## A search among crystals of four elements for a target effective hole mass

The question considered here is which of 14 crystals of four elements reaches an effective hole mass of 0.611 mₑ to within 0.050 mₑ. Calculations in GPAW with LDA address it, candidate by candidate. Prior to these calculations, the crystal structures were relaxed with rev-vdW-DF2. Earlier calculations provide the minimum direct gap for every candidate. These values are collected below.

```
candidate    structure  minimum direct gap (eV)
CdSnP2S6           R-3                    1.357
ZnGe2Sn3O6        P4mm                    1.281
YGeSb3Te7         P3m1                    0.406
GeSnBi4Te8        C2/m                    0.402
WSiSb2O8            Pm                    1.978
GaAsP2S6          P2_1                    0.861
WMoSe3S           P3m1                    0.961
Ge7SnTe3Se5         Pm                    0.573
GeSnPCl         Pmn2_1                    1.180
PtSn2SeS5         P3m1                    1.109
Al2B2PN3          Pmm2                    1.543
GeSnPb2S4           Pm                    1.023
ZnPbSeS          P-6m2                    0.935
W3MoSe3S5           Pm                    1.278
```

In selecting candidates, use is made of the observation, based on earlier results for crystals of four elements, that a larger minimum direct gap is mostly associated with a larger effective hole mass. The calculation for ZnGe2Sn3O6, taken first, gives 0.900 mₑ. Since the result exceeds the target, the next candidate is chosen with a smaller minimum direct gap. This is WMoSe3S, with a minimum direct gap of 0.961 eV, and its calculation yields 0.916 mₑ. Against the expected tendency, WMoSe3S takes the value further from the target. Evidently, the minimum direct gap does not determine the outcome on its own. To lower the result, a candidate with a smaller minimum direct gap is selected, namely Ge7SnTe3Se5 (0.573 eV). It yields 0.307 mₑ. Linear estimation from the two latest results indicates a minimum direct gap of about 0.767 eV. Of those remaining, GaAsP2S6 (0.861 eV) is the nearest, and it gives 0.654 mₑ. The deviation from the target lies within the tolerance. This crystal is accordingly the one sought, found after four runs.